### Setting the uniaxial stress of MgCd2HgTe4 (Cm) by adjustment of strain along [001] under uniaxial stress

Calculations with WC in SIESTA 5.4.2 are used to find the strain along [001] under uniaxial stress that brings the uniaxial stress of MgCd2HgTe4 (Cm) to 0.42 GPa within 0.08 GPa. Only the following settings can be evaluated: -2.4, -1.2, +1.2 and +2.4 %.

The search begins at -1.2 %, which gives -0.40 GPa.
At this stage the result is too low. It is known that more stretching needs more tensile stress. The search therefore moves to +1.2 %, where the value is 0.42 GPa.
The result is close enough to the target, and the search stops after two runs.